At what share of Si replaced by Sn does Si5GeC4 (I-4) arrive at a mean nearest-neighbour distance of 2.102 Å, give or take 0.010 Å? The search below answers this with PET-OMat-S+D3(BJ) calculations in UPET. Runs are available at 0, 40, 60, 80 and 100 % and at no other settings.

The search begins at 60 %, where the result is 2.039 Å.

This result is below the target, and one run alone cannot show which way the setting should move, so the next run is made at 40 %, giving 2.007 Å.

A straight line through the last two runs reaches the target at about 99 %. The nearest available setting is 100 %, which gives 2.241 Å.

The target lies between the results at 60 % and 100 %, so the next run is made at 80 %, which falls between the two. It gives 2.097 Å.

The result sits close enough to the target to count as a hit, and the search finishes after four runs.

To reach exactly 2.102 Å, interpolation between the runs points to about 80.7 %.